We search 11 crystals that contain antimony for one with an estimated Vickers hardness of 5.0 GPa, give or take 0.1 GPa, running MACE-MPA-0 in MACE 0.3.16 for one candidate at a time. The table lists the bulk modulus of every candidate, taken from earlier calculations.

| candidate | structure | bulk modulus (GPa) |
|---|---|---|
| AlB3Sb2As2 | Pm | 87.0 |
| Al4SbAs2P | R3m | 75.5 |
| GaB5Sb2As4 | Cm | 109.0 |
| Al3GaSb2As2 | Amm2 | 58.2 |
| Al3InSb4 | Pmm2 | 48.6 |
| GaAlSb2 | Ima2 | 51.6 |
| AlGa2BSb4 | Cm | 56.0 |
| In4Sb3As | P-43m | 43.0 |
| Al5SbAs4 | Cm | 74.4 |
| Al2InSb3 | P3m1 | 46.4 |
| Al2InSb2As | Cm | 50.0 |

Among crystals that contain antimony, a higher bulk modulus mostly goes with a higher estimated Vickers hardness, according to earlier results. The search uses this to pick candidates.

1. First candidate: Al2InSb3. Its estimated Vickers hardness comes out at 3.2 GPa.
2. Since the value is too low, we try Al4SbAs2P, which has a higher bulk modulus (75.5 GPa). Result: 5.0 GPa.

That matches 5.0 GPa, and the search ends with this crystal after two runs.